Sought: a crystal among 14 films that contain molybdenum with a surface energy of 2.460 J/m², to within 0.060 J/m². Calculations use MACE-MPA-0 in MACE 0.3.16, one candidate after another.

The table lists the mean nearest-neighbour distance for each candidate, taken from earlier calculations.

| candidate | crystal structure | film | mean nearest-neighbour distance (Å) |
|---|---|---|---|
| MoSiGe(100) | Pmn2_1 | 8.4 Å | 2.5434 |
| Ta2Mo3(010) | Fmmm | 9.2 Å | 2.7330 |
| CrMoSiGe(001) | P2_1 | 9.7 Å | 2.4517 |
| WMoN2(11-20) | P3m1 | 5.8 Å | 1.9850 |
| MoP(11-20) | WC type | 4.9 Å | 2.4201 |
| TiMo3C2N2(11-20) | P-3m1 | 4.3 Å | 2.0375 |
| MoP2(100) | C2/m | 3.7 Å | 2.4595 |
| ReMo4(100) | C2/m | 19.1 Å | 2.6558 |
| W2MoSi6(001) | C2/m | 13.4 Å | 2.5356 |
| TaMoN2(100) | Imm2 | 7.2 Å | 2.1102 |
| MnMo(010) | Cmmm | 12.7 Å | 2.5844 |
| MoAsP(010) | Cmc2_1 | 22.9 Å | 2.3517 |
| Ni6MoSi6(10-11) | P6/mmm | 3.7 Å | 2.2567 |
| WMo(010) | Cmmm | 18.0 Å | 2.7177 |

Earlier results for films that contain molybdenum show that those with a larger mean nearest-neighbour distance mostly have a higher surface energy, and this guides the choice. The first calculation, for MnMo(010), gives 2.582 J/m². Too high, so the search moves to a smaller mean nearest-neighbour distance. W2MoSi6(001), at 2.5356 Å, gives 2.606 J/m². With W2MoSi6(001), the result moves away from the target despite its mean nearest-neighbour distance. The rule of thumb is only a guide, and the search continues. Since the value is too high, CrMoSiGe(001) follows, with its smaller mean nearest-neighbour distance of 2.4517 Å. The result is 2.484 J/m². This crystal meets the target within the tolerance, which ends the search.